There are 10 crystals of space group C2/m that contain bismuth to choose from. We want a formation energy of −0.509 eV/atom, with a tolerance of 0.080 eV/atom. SevenNet computes one candidate at a time with SevenNet-0.

Earlier calculations give the mean nearest-neighbour distance of each candidate. The table lists these values.

```
candidate      mean nearest-neighbour distance (Å)
CaYbMg4Bi4                                   3.025
Bi4PIO4                                      2.465
Bi4SbIO4                                     2.507
In2Ag3BiO6                                   2.149
Bi4AsIO4                                     2.476
La2AlBiO6                                    2.088
Sc6InBiN8                                    2.237
Li2NbBiO6                                    2.064
Ba2Na4SrCaBi4                                3.256
Ba2TaBiO6                                    2.195
```

The choice rests on earlier results for crystals of space group C2/m that contain bismuth. There, a larger mean nearest-neighbour distance mostly comes with a higher formation energy. We start with Bi4PIO4. The result is −0.865 eV/atom. The value is too low. We choose Bi4AsIO4, whose mean nearest-neighbour distance is larger, at 2.476 Å. It returns −0.870 eV/atom. Bi4AsIO4 breaks the rule of thumb. Its result moved away from the target. The mean nearest-neighbour distance does not settle the matter alone. We keep searching. Since the result falls short of the target, the next candidate is chosen with a larger mean nearest-neighbour distance. This is Bi4SbIO4, with a mean nearest-neighbour distance of 2.507 Å, and its calculation yields −0.837 eV/atom. The result lies below the target. So we move to a larger mean nearest-neighbour distance. CaYbMg4Bi4, with 3.025 Å, gives −0.531 eV/atom. This crystal fits. The search is complete after four runs.